Setting the lattice parameter c of ZrTa7C8 (P2/m) by varying the pressure

To find out at which pressure the lattice parameter c of ZrTa7C8 (P2/m) equals 10.426 Å to within 0.004 Å, a series of PBEsol calculations was run in GPAW 26.7.0. Only the settings 0, 2.5, 5 and 7.5 GPa were available for the runs.

Starting at 0 GPa, the calculation returns 10.477 Å. Physics gives a clear hint here: pressure usually shortens the lattice parameters. With the value too high, the next setting to try was 5 GPa, and it produced 10.426 Å. Since this result lies within the tolerance, the search was complete after two runs.